For GaInS2 (R3m), the share of S replaced by Te required for a mean nearest-neighbour distance of 2.5446 Å within 0.0100 Å is located by successive MACE-MPA-0+D3(BJ) runs in MACE. Calculations are available only at the following settings: 0, 25, 50, 75 and 100 %.

At 50 %, the initial calculation yields 2.5756 Å. The value exceeds the target, and the direction of change is not yet known. A run at 100 % gives 2.6727 Å. A linear fit to the two most recent results places the target near 34 %. At 25 %, the nearest setting available, the result is 2.5154 Å. The target of 2.5446 Å falls between the results of the adjacent settings 25 % and 50 %, and neither result lies within the tolerance, so no setting qualifies. The best available is 25 %, giving 2.5154 Å. Interpolating linearly gives an estimate of about 37 %.